### Mo4Te6SeS (Pm): finding the strain along [010] under uniaxial stress for a given band gap

Which strain along [010] under uniaxial stress gives Mo4Te6SeS (Pm) a band gap of 0.602 eV, within 0.008 eV? Runs with GLLB-SC in GPAW 26.7.0 settle this. Before these calculations, the structures were relaxed with r2SCAN+D3(BJ). Restrict the search to -1, -0.5, 0, +0.5 and +1 %, since these are the only settings at which runs can be carried out.

The first run, at +0.5 %, gives 0.566 eV.

Too low, but the direction cannot be judged from one point. A second run at 0 % gives 0.608 eV.

That lies within the tolerance, and the search is complete after two runs.